**Crystals of space group P-43m screened by minimum direct gap**

Which of 10 crystals of space group P-43m has a minimum direct gap of 1.597 eV, within 0.100 eV? We calculate the minimum direct gap with r2SCAN in the unnamed code, one candidate at a time. For each candidate, the volume per atom is available from earlier calculations:

| candidate | volume per atom (Å³) |
|---|---|
| Mg3CdTe4 | 34.140 |
| Li3VTe4 | 35.633 |
| ScB3N4 | 7.798 |
| MgHg3Te4 | 35.053 |
| Hf3SnO8 | 11.050 |
| Si5Ge3 | 21.015 |
| Be4S3O | 12.243 |
| Sc3GaN4 | 13.673 |
| Mg4Cu4AsP3 | 16.639 |
| Mg3HgTe4 | 34.195 |

Among crystals of space group P-43m, a larger volume per atom has mostly gone with a smaller minimum direct gap in earlier results. This guides which candidate to try next.

1. First, Li3VTe4 is calculated, with a result of 1.344 eV.
2. The value is too low. Mg3CdTe4, whose volume per atom is smaller at 34.140 Å³, comes next and gives 2.406 eV.
3. The result lies above the target, so we pick MgHg3Te4, whose volume per atom of 35.053 Å³ is larger. Its result is 0.347 eV.
4. Because the last result is too low, the next choice is Mg3HgTe4, a crystal with a smaller volume per atom (34.195 Å³). It gives 1.558 eV.

That is within the tolerance, so the search ends with this crystal.